For AlAgTe2 (I-42d), the strain along [110] under uniaxial stress giving a transverse strain of -0.576 %, with a tolerance of 0.060 %, was searched for. The calculations were carried out at the PBEsol level using the unnamed plane-wave code. For this search, computations are limited to the settings -1.6, -0.8, +0.8 and +1.6 %.

Initially, -1.6 % was used, and 0.549 % was obtained.
A value that is too high has been obtained up to this point. Since a crystal that is stretched in one direction usually shrinks across it, the setting +0.8 % is selected next, and the result is -0.277 %.
The last two results, joined by a straight line, place the target at about +1.67 %. At +1.6 %, the nearest setting available, -0.555 % was obtained.
This lies within the tolerance, and the search is ended.